I search 11 crystals of three elements for a formation energy of -0.65 eV/atom, within 0.06 eV/atom, calculating each candidate in turn with r2SCAN in GPAW 26.7.0. The mean nearest-neighbour distance of each candidate is known from earlier calculations and is listed below.

```json
[
  {"candidate": "Ag3PS4 (I-42m)", "mean nearest-neighbour distance (Å)": 2.252},
  {"candidate": "TaSiGe (P3_212)", "mean nearest-neighbour distance (Å)": 2.615},
  {"candidate": "InAuSb2 (P3m1)", "mean nearest-neighbour distance (Å)": 2.716},
  {"candidate": "ZrHfC2 (P4/mmm)", "mean nearest-neighbour distance (Å)": 2.339},
  {"candidate": "ZnCO3 (R-3c)", "mean nearest-neighbour distance (Å)": 1.450},
  {"candidate": "SrTiO3 (I4/mcm)", "mean nearest-neighbour distance (Å)": 2.104},
  {"candidate": "Ge4Te3Se (C2/m)", "mean nearest-neighbour distance (Å)": 2.898},
  {"candidate": "ZnSnAs2 (I-42d)", "mean nearest-neighbour distance (Å)": 2.501},
  {"candidate": "TiNiGe (P-62m)", "mean nearest-neighbour distance (Å)": 2.459},
  {"candidate": "HgRuP2 (R3m)", "mean nearest-neighbour distance (Å)": 2.294},
  {"candidate": "Al2CoRu (Heusler)", "mean nearest-neighbour distance (Å)": 2.526}
]
```

In earlier results for crystals of three elements, the formation energy was mostly higher when the mean nearest-neighbour distance was larger. This guides the search.

For ZnCO3, the first candidate, the formation energy comes out as -1.58 eV/atom.

Below the target. A crystal with a larger mean nearest-neighbour distance comes next, SrTiO3 with 2.104 Å, giving -3.44 eV/atom.

The result for SrTiO3 moved away from the target, against the rule of thumb, so the mean nearest-neighbour distance is not all that counts. I continue the search. Since the value is too low, the next candidate is Ge4Te3Se, with a larger mean nearest-neighbour distance of 2.898 Å. Its result is -0.03 eV/atom.

The straight line through the last two results crosses the target at a mean nearest-neighbour distance near 2.754 Å. The nearest candidate still open is InAuSb2, with 2.716 Å, and its result is 0.02 eV/atom.

The rule of thumb fails for InAuSb2: its result is further from the target. So the mean nearest-neighbour distance does not settle it, and I keep searching. To lower the result, the search moves to a smaller mean nearest-neighbour distance: TiNiGe, with 2.459 Å, gives -0.67 eV/atom.

The result lies within the tolerance, so this crystal is the one sought.